Here's a search for the biaxial strain in the (0001) plane at which SrGaGeH (P3m1) has a phonon-limited hole mobility at 300 K normal to the strained plane of 415.1 cm²/(V s) (tolerance 10.0 cm²/(V s)). All runs are PBEsol, done in Quantum ESPRESSO 7.5. For the mobility, the bands were fitted to HSE06 in VASP, and the electron–phonon couplings come from a GGA in Quantum ESPRESSO. Runs are limited to 0, +1, +2 and +3 %, and no other settings are available.

The first run, at 0 %, gives 214.0 cm²/(V s). Since the first run used an extreme setting and its value was too low, the search can only move one way from there. The next run, with +1 %, gave 277.9 cm²/(V s). Drawing a straight line through the last two results puts the target at roughly +3.1 %. The closest available setting, +3 %, gives 420.5 cm²/(V s). That sits within the tolerance of the target, so no further runs are needed. Total: three runs.